For SiGe (wurtzite), the task is to find the strain along [11-20] under uniaxial stress at which the density comes to 3.88 g/cm³, give or take 0.01 g/cm³. The runs were done with Tersoff in LAMMPS. One thing to be aware of is that the setting cannot be varied freely. Runs are possible at -1.2, 0, +1.2 and +2.4 % and at no other values.

At 0 %, the starting point, the result is 3.93 g/cm³.

The current result is too high, and stretching a crystal usually lowers its density. Putting those two together, the next setting to try was +2.4 %. It gave 3.88 g/cm³. This is close enough to the target of 3.88 g/cm³, and the search ends after two runs.